# Search over share of Mg replaced by Zn for the volume per atom of Mg3Si2GeP6 (P31m)

At which share of Mg replaced by Zn does Mg3Si2GeP6 (P31m) have a volume per atom of 22.116 Å³? Tolerance 0.100 Å³. Runs use SevenNet-l3i5 in SevenNet. Settings are limited to 0, 33.3, 66.7 and 100 %. Other values cannot be run.

Started at 100 %. Result: 20.027 Å³.

Too low at the first run, which sat at the edge of the settings. So we can only go one way. The next run uses 66.7 %. Result: 20.817 Å³.

By a straight line through the last two points, the target lies at about 12 %. The run at 0 %, the closest setting available, gives 22.179 Å³.

Close enough to 22.116 Å³. Search done after three runs.